How the biaxial strain in the (0001) plane can be chosen to give TiCd2SnO6 (R3) a set density

The question for TiCd2SnO6 (R3) is this: at which biaxial strain in the (0001) plane does its density come to 6.612 g/cm³, within 0.010 g/cm³? Calculations with PET-OMAD-S in UPET will tell us. The calculations, however, can be carried out only at -2, -1, 0, +1 and +2 %, so any answer has to come from among these settings.

The first run, at 0 %, gives 6.528 g/cm³.

We know that stretching a crystal usually lowers its density. With the current value too low, this points us toward −2 %, and the run there gives 6.646 g/cm³.

By a linear estimate from the last two runs, the target should lie at about −1.4 %. The run at −1 %, the nearest setting available, gives 6.585 g/cm³.

Between the neighbouring settings −2 % and −1 % the result passes through the target of 6.612 g/cm³, but neither of them lands within the tolerance. The best we can offer is −1 %, at 6.585 g/cm³. A straight line through the two results suggests that the target corresponds to roughly −1.4 %.